### Dependence of the minimum direct gap of WTe2 (single layer) on biaxial strain in its plane

The biaxial strain in its plane is varied until the calculated minimum direct gap of WTe2 (single layer) comes within 0.010 eV of 1.103 eV. All runs use PBEsol in GPAW 26.7.0. Runs are restricted to the settings -1, -0.5, 0, +0.5 and +1 %.

A first calculation at 0 % gives a value of 1.225 eV. The value lies above the target. To establish the direction, a second run is made at −0.5 %, with the result 1.287 eV. The straight line through the two most recent points crosses the target at about +0.98 %. A run at +1 %, the nearest available setting, gives 1.109 eV. This result lies within the tolerance, and the search ended.